### Which of the crystals with the Heusler structure has the wanted Sommerfeld coefficient

This entry searches 9 crystals with the Heusler structure for one with a Sommerfeld coefficient of 2.3 mJ/(K²·mol of atoms), allowing 0.4 mJ/(K²·mol of atoms). I calculate candidates in turn with PBEsol+DMFT, using w2dynamics 1.1.5 on the bands of Quantum ESPRESSO 7.5. Before these calculations, all structures were relaxed with r2SCAN. The DMFT results are for the paramagnetic state at 600 K. Earlier calculations provide the quasiparticle mass enhancement for all candidates, listed here.

| candidate | mass enhancement |
|---|---|
| Al2RhIr | 1.054 |
| TiTaW2 | 1.041 |
| VMn2Ga | 3.261 |
| Co2ReGe | 1.473 |
| NbCo2Ir | 2.701 |
| Al2NiRh | 1.184 |
| AgPd2Sn | 1.015 |
| Al2NiAg | 1.076 |
| LiPd2Sn | 1.014 |

The choice is guided by earlier results for crystals with the Heusler structure. In these, crystals with a larger quasiparticle mass enhancement mostly also have a larger Sommerfeld coefficient.

Starting with Al2NiAg, the Sommerfeld coefficient is 0.6 mJ/(K²·mol of atoms).

The result is below the target. I turn to a crystal with a larger quasiparticle mass enhancement, Al2NiRh (1.184), which gives 1.5 mJ/(K²·mol of atoms).

Too low, so I pick NbCo2Ir, whose quasiparticle mass enhancement is larger at 2.701. Its result is 32.3 mJ/(K²·mol of atoms).

That is too high, so the next candidate should have a smaller quasiparticle mass enhancement: Co2ReGe, with 1.473. It gives 5.8 mJ/(K²·mol of atoms).

Summary after four runs: the search found no crystal. With 2.3 mJ/(K²·mol of atoms) as the target, the search rule and the results in hand place the wanted quasiparticle mass enhancement between 1.184 and 1.473, and no remaining candidate has a value there. The closest result was 1.5 mJ/(K²·mol of atoms), for Al2NiRh.